Screening crystals of three elements by volume per atom

Using LAK in VASP 6.6.1, we go through 11 crystals of three elements one at a time, looking for a volume per atom of 12.059 Å³ within 0.900 Å³. The mean atomic mass is already known for every candidate, as listed below.

| candidate | structure | mean atomic mass (u) |
|---|---|---|
| LaFeO3 | cubic perovskite | 49 |
| Ti2WN3 | I4/mmm | 54 |
| Zr3NbN4 | Cmmm | 53 |
| In2AsP | P3m1 | 84 |
| Ta2CrN3 | P-62m | 76 |
| ZnCdTe2 | R3m | 108 |
| CsGeBr3 | cubic perovskite | 89 |
| TaNbP2 | Imm2 | 84 |
| Si2Ge3Sn | Cm | 65 |
| Sc3TlB | Pm-3m | 70 |
| TiAl2Pt | P4/mmm | 74 |

For crystals of three elements, earlier results suggest a simple rule: a higher mean atomic mass mostly means a larger volume per atom. We follow it here. Our first calculation, for In2AsP, gives 28.347 Å³. Too high, so we move to a lower mean atomic mass and try Zr3NbN4 (53 u), which gives 12.046 Å³. So this is the crystal we wanted, and the search ends here.